**Adjustment of biaxial strain in the (001) plane to set the band gap of SiGeSn2O8 (P2/m)**

At which biaxial strain in the (001) plane does the band gap of SiGeSn2O8 (P2/m) come to 1.656 eV, within 0.020 eV? Runs with PBE in Quantum ESPRESSO were made to find out. These calculations used structures relaxed previously with PBEsol. No runs were possible between or beyond the listed settings, which were -3, -2, -1 and 0 %.

A first run at 0 % gave 1.527 eV. With the first run already at the end of the available settings and its result too low, only one side was left to search. The run at -2 % followed and gave 1.823 eV. The last two runs, joined by a straight line, met the target near -0.9 %. The next run used -1 %, as near as was available, and gave 1.659 eV. This was close enough to 1.656 eV, and the search was closed after three runs.

The following table lists the runs in the order they were made.

```
strain (%)  band gap (eV)
0                   1.527
-2                  1.823
-1                  1.659
```